Task: find the share of Se replaced by S at which the formation energy of CsYHgSe3 (Cmcm) reaches -1.293 eV/atom, within 0.002 eV/atom. We answer this with MACE-MPA-0 calculations in MACE. The available settings are 0, 16.7, 50, 83.3 and 100 %. No other values can be used.

We start at 0 %. The result is -1.251 eV/atom.

The first setting was at the edge of the range. Its result is too high. The remaining settings all lie on one side of it. Next comes 50 %, which gives -1.272 eV/atom.

A straight line through the last two runs reaches the target at about 100 %. The nearest available setting is 100 %. It gives -1.293 eV/atom.

The result is within the tolerance. The search is done.

Here are all the runs, listed in the order in which they were done.

| share replaced (%) | formation energy (eV/atom) |
|---|---|
| 0 | -1.251 |
| 50 | -1.272 |
| 100 | -1.293 |